I wanted to know at which strain along [001] under uniaxial stress the band gap of Ba2HfPbO6 (P4/mmm) reaches 0.41 eV, within 0.03 eV. I answered this with calculations using PBE in the unnamed code. Calculations are possible at -2.4, -1.2, 0 and +2.4 % only, and at no other setting.

The first run, at 0 %, gives 0.27 eV. Since the result is too low and one run cannot show the direction, I ran a second calculation at -2.4 %. The result is 0.60 eV.

A straight line through the two latest runs points to about -1.0 %. The nearest available setting is -1.2 %, where I obtained 0.43 eV. The result meets the target of 0.41 eV within the tolerance, so the search ends after three runs.